The question is which of 12 crystals of space group P-3m1 has a minimum direct gap of 1.79 eV, within 0.10 eV. The minimum direct gap is calculated for one candidate at a time with PBEsol in CP2K. The crystal structures were relaxed beforehand with r2SCAN.

The mean atomic mass is already known for every candidate and is listed below.

```
candidate  mean atomic mass (u)
YScAl2O6                     28
LaScAl2O6                    33
Hf2SeN2                      93
La2O3                        65
YScGa2O6                     37
Y2O3                         45
Hf2N2O                       80
LuYAl2O6                     41
Sc2O3                        28
AlInCu2O4                    42
LaLuAl2O6                    46
Hf2SN2                       83
```

The choice of candidates is guided by earlier results for crystals of space group P-3m1, in which a higher mean atomic mass has mostly gone together with a smaller minimum direct gap.

The search begins with Hf2SN2, for which the minimum direct gap is 1.91 eV. Being too high, this calls for a candidate with a mean atomic mass that is higher. Hf2SeN2, at 93 u, gives 1.78 eV. That matches the target of 1.79 eV, and the search ends after two runs.